Crystals that contain oxygen: finding a crystal by its lattice thermal conductivity at 300 K

Which of these 12 crystals that contain oxygen reaches a lattice thermal conductivity at 300 K of 7.9 W/(m K)? A miss of up to 0.8 W/(m K) is allowed. We compute the lattice thermal conductivity at 300 K of one candidate after another, using PBEsol in the unnamed plane-wave code.

Below is the transverse speed of sound for each candidate. These values come from earlier calculations.

```
candidate  structure  transverse speed of sound (km/s)
ScGaIn2O6      P-6m2                             3.343
ZrHfGe2O8        I-4                             3.590
SnO2            Pbcn                             3.416
AlInO3           R32                             3.876
SiO2          rutile                             7.031
NaTaO3           R3c                             3.097
Ba2Nb2O7        C2/m                             1.891
GaInO3           R32                             3.294
MgHfO3           R3c                             3.528
MgSiO3           R3c                             6.108
CaWO4         I4_1/a                             2.279
Hf2SiSnO8       Immm                             3.577
```

Among crystals that contain oxygen, a higher transverse speed of sound mostly goes with a higher lattice thermal conductivity at 300 K. We use this to choose the next candidate.

The first candidate is SnO2. Its lattice thermal conductivity at 300 K comes out at 22.8 W/(m K). Too high. The next candidate should have a lower transverse speed of sound. We take CaWO4 (2.279 km/s), which gives 2.3 W/(m K). Drawing a straight line through the last two results suggests a transverse speed of sound of about 2.590 km/s. Next is NaTaO3, which comes nearest with 3.097 km/s. It returns 3.5 W/(m K). A higher transverse speed of sound should bring the value up. So we try ScGaIn2O6, at 3.343 km/s. The result is 12.6 W/(m K). This is above the target. Next comes GaInO3, whose transverse speed of sound is lower: 3.294 km/s. It gives 8.7 W/(m K). So this crystal is the one sought. We stop here.